### The Fermi velocity of Ti (P6/mmm) as a function of pressure, and where it meets the target

The question is at which pressure the Fermi velocity of Ti (P6/mmm) reaches 2.396 ×10⁵ m/s, to within 0.009 ×10⁵ m/s. We answer it by calculation with PBE in GPAW. The calculations are limited to a fixed set of settings, namely 0, 2, 4 and 8 GPa, and no values in between are available.

We begin at 0 GPa and obtain 2.212 ×10⁵ m/s. The first run used a setting at one end of the available range, and its value came out too low. Only settings on one side remain, so the next run uses 2 GPa. It gives 2.262 ×10⁵ m/s. Treating the last two runs as lying on a straight line, the target falls at about 7.4 GPa. At 8 GPa, the nearest available setting, we find 2.397 ×10⁵ m/s. The result is close enough to the target of 2.396 ×10⁵ m/s, and no further runs are needed.